Calculations with r2SCAN+SOC in the unnamed code are made one candidate at a time, to find which of 12 crystals of two elements has a band gap of 1.1 eV, within 0.1 eV.

Known values of mean atomic mass for all candidates are collected below.

\begin{tabular}{lrr}
\hline
candidate & structure & mean atomic mass (u) \\
\hline
CaSb2 & P2\_1/m & 95 \\
MoS2 & P-3m1 & 53 \\
GaP & zinc blende & 50 \\
Sb2Te3 & tetradymite & 125 \\
Na2Te & antifluorite & 58 \\
ZrS2 & CdI2 type & 52 \\
LaZn & CsCl type & 102 \\
HgF2 & fluorite & 80 \\
Rb2S & antifluorite & 68 \\
InP & wurtzite & 73 \\
AlSb & zinc blende & 74 \\
SbAs & R3m & 98 \\
\hline
\end{tabular}

A useful pattern holds for crystals of two elements in earlier results: a higher mean atomic mass mostly comes with a smaller band gap.

A calculation for SbAs opens the search and yields 0.0 eV.

To bring the value up, a crystal with a lower mean atomic mass is chosen: InP, at 73 u. It gives 1.1 eV.

This is the crystal the search was looking for, found after two runs.